# Which share of Zn replaced by Mg gives BaZnBO3F (P-6) the lattice parameter c I want

I wanted the share of Zn replaced by Mg at which BaZnBO3F (P-6) has a lattice parameter c of 4.3229 Å, to within 0.0100 Å. To find it, I ran SevenNet-l3i5 in SevenNet. I have 0, 33.3, 66.7 and 100 % to choose from when setting up runs, and nothing in between.

Starting at 66.7 %, I get 4.2472 Å.

The value is below the target. To see which direction raises it, I ran 33.3 % next and got 4.3226 Å. That is within the tolerance, so the search ends here.